## Selection among crystals that contain lithium by minimum direct gap

Among 10 crystals that contain lithium, one with a minimum direct gap of 3.280 eV, within 0.100 eV, is sought. Calculations use LDA in GPAW, one candidate per run. Before these calculations, all structures had been relaxed with PBEsol.

The candidates and their known mean atomic mass values are as follows.

| candidate | mean atomic mass (u) |
|---|---|
| RbLiBrCl (R3m) | 52 |
| Li2Ga2TeS3 (C2) | 47 |
| Li2TiF6 (P4_2/mnm) | 20 |
| KLiTaNbSe6 (R3) | 79 |
| CaLi2SiO4 (I-42m) | 18 |
| KLiTa2O6 (R3) | 50 |
| Li2Se (antifluorite) | 31 |
| Li2ICl (P3m1) | 44 |
| LiO (C2/m) | 11 |
| KLiMgTe2 (I-4m2) | 65 |

For crystals that contain lithium, earlier results show that those with a higher mean atomic mass mostly have a smaller minimum direct gap. The next candidate is chosen on this basis.

Candidate 1: KLiTa2O6. Result: 2.776 eV. The result is below the target, so the next candidate has a lower mean atomic mass: Li2Ga2TeS3, at 47 u. It gives 2.397 eV. The result for Li2Ga2TeS3 moved away from the target, contrary to the rule of thumb. The mean atomic mass is therefore not the only factor. The search continues. Since the value falls short of the target, Li2Se is chosen next for its lower mean atomic mass of 31 u. Result: 3.338 eV. The target of 3.280 eV is met by this crystal, and the search stops here.